# Finding the share of Bi replaced by Sb that gives Bi4PClO4 (C2/m) a desired lattice parameter b

This section seeks the share of Bi replaced by Sb at which Bi4PClO4 (C2/m) attains a lattice parameter b of 3.781 Å, to within 0.002 Å, using MACE-MPA-0 as implemented in MACE 0.3.16. Calculations are available only at 0, 25, 50, 75 and 100 %, so the answer can be given only in terms of these settings.

The first run, at 0 %, gives 3.894 Å. The opening run used a setting at the limit of the range, and its value turned out to be too high. This left only one side of the range open, so the search moved on to 25 %, where the value was 3.866 Å. Since the step moved towards the target but did not reach it, the next run goes further in the same direction, to 50 %, and returns 3.818 Å. A straight line through the last two runs reaches the target at about 69 %. The nearest available setting is 75 %, which gives 3.787 Å. The change went the right way without going far enough, so a run further along, at 100 %, follows. It gives 3.781 Å. Since this agrees with the target of 3.781 Å within the tolerance, no further runs are needed.